## Progress on matching a set volume per atom among crystals of four elements

Which of 10 crystals of four elements has a volume per atom of 11.14 Å³, within 0.50 Å³? To answer this, we calculated the volume per atom of the candidates one at a time, with r2SCAN in VASP. The mean atomic mass of every candidate is already known and is listed in the table below.

```
candidate    structure  mean atomic mass (u)
Co2NiRuSi8        Pmmm                  41.9
Zr2TiTaSi8        Amm2                  53.0
Ti3V3C2N4         C2/m                  31.4
GaAgTeSe          P4mm                  96.0
MgZn4Hg3S8         R3m                  71.5
Ba2SrTi3O9        Pmm2                  43.3
ZrSiGe2O8         Cmmm                  32.7
V2Fe2BiSb        P-4m2                  90.7
In5Ni2Ag2Bi       P3m1                 111.6
Al3AsPN           Imm2                  33.5
```

Among crystals of four elements, a higher mean atomic mass has generally gone together with a larger volume per atom in earlier results, so the search was steered accordingly.

The first candidate was MgZn4Hg3S8, whose volume per atom came out as 22.22 Å³.

This is too high, so we turned next to a crystal with a lower mean atomic mass, namely Ti3V3C2N4, whose mean atomic mass is 31.4 u. It gave 9.29 Å³.

From a linear estimate based on the last two results we expected the target near a mean atomic mass of 37.1 u, so we took Al3AsPN, the closest remaining candidate at 33.5 u, and obtained 17.07 Å³.

That was higher than wanted, so the search continued with ZrSiGe2O8, which has a lower mean atomic mass at 32.7 u. Its result was 9.83 Å³.

After four runs, the search closes without finding the crystal it was looking for. The rule behind the search, applied to the results so far, calls for a mean atomic mass between 32.7 u and 33.5 u, but no candidate that remains untried lies within those bounds. Of the crystals computed, ZrSiGe2O8 came closest, with 9.83 Å³.